For Al2O3 (R-3c), we look for the pressure at which the minimum direct gap comes to 6.10 eV, allowing a deviation of 0.01 eV. Each run uses PBEsol in GPAW 26.7.0. Calculations are available only at the following settings: 0, 2, 4 and 6 GPa.

At 0 GPa, the first result is 5.91 eV. Here the first result is too low, and it came from an extreme setting. That leaves settings on one side only. Taking 4 GPa next, we obtain 6.10 eV. We have reached the target of 6.10 eV within the tolerance, so we stop.